Thickness of a film with (10-10) faces as a means of fixing the work function of YAuSn (P6_3mc)

Target: a work function of 4.287 eV ± 0.009 eV for YAuSn (P6_3mc). Parameter varied: thickness of a film with (10-10) faces. Method: PBE, SIESTA. No setting other than 4.1, 8.2, 12.2 and 16.3 Å can be used in the runs.

At 4.1 Å the first result is 4.103 eV.

Since the result at the extreme setting was already too low, the search continues on the one remaining side with 12.2 Å, which gives 4.311 eV.

Between 4.1 Å and 12.2 Å the result passes the target. The intermediate setting 8.2 Å gives 4.288 eV.

With this result inside the tolerance, the search is concluded.

The runs described above are listed below in the order in which they were carried out.

| thickness (Å) | work function (eV) |
|---|---|
| 4.1 | 4.103 |
| 12.2 | 4.311 |
| 8.2 | 4.288 |